# Screening crystals that contain molybdenum by volume per atom

Which of 10 crystals that contain molybdenum has a volume per atom of 16.6 Å³, within 0.3 Å³? You calculate the volume per atom for one candidate at a time with PET-OMAD-S in UPET.

Here is the known mean atomic mass of each candidate.

```
candidate	mean atomic mass (u)
WMoB4 (R-3m)	53.8
Ta3NbWMo3 (Cmm2)	138.4
TiTaMo (Imma)	108.3
Zr2MoN3 (P-3m1)	53.4
Ta2NbMoP4 (P3m1)	84.3
Zn3MoN4 (Pm)	43.5
W2Mo (I4/mmm)	154.5
CaMoSe4 (I4_1/a)	75.3
TaAl7CuMo2 (Cm)	56.8
W2MoN3 (Imm2)	84.3
```

Earlier results for crystals that contain molybdenum show that a higher mean atomic mass mostly goes with a larger volume per atom. We use this to choose the next candidate.

1. W2MoN3 comes first, with a volume per atom of 10.0 Å³.
2. Too low, so you choose Ta3NbWMo3, whose mean atomic mass is higher at 138.4 u. The calculation gives 16.4 Å³.

The value is close enough to 16.6 Å³, so this crystal is the answer.